At which thickness of a hydrogen-capped film with (10-10) faces does the band gap of GeC (wurtzite) reach 3.398 eV, within 0.010 eV? HSE06@PBE calculations in GPAW answer this. Structures come from a prior relaxation with PBE. No setting other than 8.4, 11.3, 14.1 and 16.9 Å can be run.

The search starts at 8.4 Å, which gives 3.599 eV. Starting from an end of the range gave a value that was too high. All remaining settings lie on one side, and 14.1 Å is next. The result is 3.397 eV. This is within the tolerance, so the search ends.